**A survey of films that contain zirconium in pursuit of a target band gap**

One at a time, 8 films that contain zirconium are examined with PBE in CP2K 2026.2 to find a crystal whose band gap comes to 1.81 eV, within 0.10 eV.

Previous calculations have established the mean nearest-neighbour distance of all the candidates, which are summarised in the table below.

| candidate | crystal structure | film | mean nearest-neighbour distance (Å) |
|---|---|---|---|
| ZrNb2N3(11-20) | – | 9 Å, Zr at the surface | 2.185 |
| ZrO2(100) | – | 8 Å, O at the surface | 2.022 |
| Zr3Se2O4(100) | – | 8 Å, Se at the surface | 2.343 |
| ZrTiO4(010) | P2/c | 11.0 Å | 1.922 |
| ZrHfTi2O8(100) | Imm2 | 10.1 Å | 1.921 |
| Zr4CuAuPt2(110) | – | 9 Å, Au at the surface | 2.816 |
| ZrNi(001) | Cmcm | 8.0 Å | 2.576 |
| ZrSe2(100) | Pca2_1 | 10.0 Å | 2.600 |

For films that contain zirconium, earlier work suggests a general tendency: where the mean nearest-neighbour distance is larger, the band gap is mostly smaller. The search makes use of this.

Beginning with Zr4CuAuPt2(110), the band gap is found to be 0.00 eV.

With the value below the target, Zr3Se2O4(100) is chosen for its smaller mean nearest-neighbour distance of 2.343 Å. Its result is 1.87 eV.

This crystal is therefore the one sought, and the search ends here.